The task is to find the strain along [100] under uniaxial stress at which the uniaxial stress of MnFe14Co (Cmmm) reaches 0.9 GPa, within 0.2 GPa. Calculations with PBEsol in VASP answer it. Only -1, -0.5, +0.5 and +1 % can be used. Other settings are not available for runs.

The search starts at −0.5 %. The result is −1.1 GPa.

The value so far is too low. It is known that more stretching needs more tensile stress. The next setting is therefore +0.5 %. It gives 1.0 GPa.

The result meets the target of 0.9 GPa within the tolerance. The search stops after two runs.